## Finding the biaxial strain in the (0001) plane that gives AgPtRu2 (P3m1) a chosen density of states near the Fermi level

The question here is at which biaxial strain in the (0001) plane the density of states near the Fermi level of AgPtRu2 (P3m1) reaches 0.724 states/eV per atom, within 0.004 states/eV per atom. I answered it with r2SCAN calculations in GPAW. Runs are possible only at the following settings: -3, -1.5, 0, +1.5 and +3 %.

The first calculation is at −1.5 %. The result is 0.653 states/eV per atom.

This value is too low. One run does not show which way to go. So a second run is made at −3 %. It gives 0.638 states/eV per atom.

The direction of the last step was wrong. A run on the other side, at 0 %, gives 0.673 states/eV per atom.

Following a straight line through the last two points, the target lies near +4.4 %. The next run is therefore at +3 %. It gives 0.724 states/eV per atom.

The target of 0.724 states/eV per atom is met within the tolerance. The search took four runs.